Looking for the biaxial strain in the (001) plane that puts the Drude plasma energy of Ga2Au (antifluorite) at 7.668 eV to within 0.005 eV, using PBEsol calculations in the unnamed code. The available settings are limited to -1.5, 0, +1.5 and +3 %, and the answer must be sought among these.

Starting point 0 %, result 7.634 eV.

Below target. A second run at +1.5 % should show the direction. It gives 7.667 eV. This falls within the tolerance of the target, and the search ends after two runs.